Here we search for the biaxial strain in the (100) plane at which the volume per atom of Ta5NbPtIr (Pmm2) equals 17.4 Å³ to within 0.1 Å³, using r2SCAN in VASP. The settings we can compute are limited to -1, 0, +1 and +2 %.

The first run, at −1 %, gives 16.9 Å³.
The value so far is too low. Since stretching a crystal usually gives it more volume, the next setting to try is +1 %, which gave 17.4 Å³.
That is within the tolerance, so the search stops here.